Finding a target change in volume per atom among indium-doped crystals

Calculations in VASP with PBE give the change in volume per atom of one candidate at a time. The search covers 12 indium-doped crystals. The target is 5.6 %, within 0.1 %.

From earlier calculations, we already have the distance to the site's neighbours for each candidate:

| candidate | crystal structure | defect | mean distance to neighbours (Å) |
|---|---|---|---|
| ZnS | wurtzite | In-doped, cell of 36 atoms | 2.624 |
| MgZn5O6 | R3 | In-doped, cell of 24 atoms | 2.129 |
| Al3GaAs3P | R3m | In-doped, cell of 32 atoms | 2.578 |
| SiGeN2O | Cm | In-doped, cell of 30 atoms | 2.069 |
| Cd6SeS5 | P3m1 | In-doped, cell of 36 atoms | 2.623 |
| LiPd3 | Cu3Au type | In-doped, cell of 32 atoms | 2.805 |
| Ir3RuO8 | Cmmm | In-doped, cell of 24 atoms | 2.117 |
| MgZn2O3 | Cm | In-doped, cell of 36 atoms | 2.117 |
| Zn2CdS3 | I-4m2 | In-doped, cell of 30 atoms | 2.608 |
| CaPt2 | cubic Laves | In-doped, cell of 24 atoms | 2.733 |
| TiGeSn2Se8 | P-4 | In-doped, cell of 24 atoms | 2.632 |
| ZnSiN2 | P3m1 | In-doped, cell of 36 atoms | 2.106 |

A rule from earlier results applies to indium-doped crystals. Those with a larger distance to the site's neighbours mostly have a smaller change in volume per atom. So the distance to the site's neighbours guides the choice.

We start with In-doped CaPt2. The result is 1.7 %.

Below target, so the search turns to a smaller distance to the site's neighbours. In-doped ZnSiN2 has 2.106 Å and gives 2.7 %.

Too low. We move to a smaller distance to the site's neighbours and pick In-doped SiGeN2O (2.069 Å). The result is 5.7 %.

This is within the tolerance. It is the crystal we were looking for.